## Finding the share of S replaced by Se that gives ZnS (zinc blende) a chosen density

The question is at which share of S replaced by Se the density of ZnS (zinc blende) reaches 5.234 g/cm³, within 0.060 g/cm³. Calculations with LDA in VASP 6.6.1 answer it. Runs are available only at the following settings: 0, 25, 50, 75 and 100 %.

The first run, at 0 %, gives 4.338 g/cm³.

The first setting tried was the outermost one available. The value it produced was too low. Only one direction is left open. The next run uses 50 % and returns 4.985 g/cm³.

Drawing a straight line through the last two results gives about 69 %. The closest setting available is 75 %. It yields 5.268 g/cm³.

This is close enough to the target. No further runs are needed.

The following table records each run described above, from first to last.

<table>
<tr><th>share replaced (%)</th><th>density (g/cm³)</th></tr>
<tr><td>0</td><td>4.338</td></tr>
<tr><td>50</td><td>4.985</td></tr>
<tr><td>75</td><td>5.268</td></tr>
</table>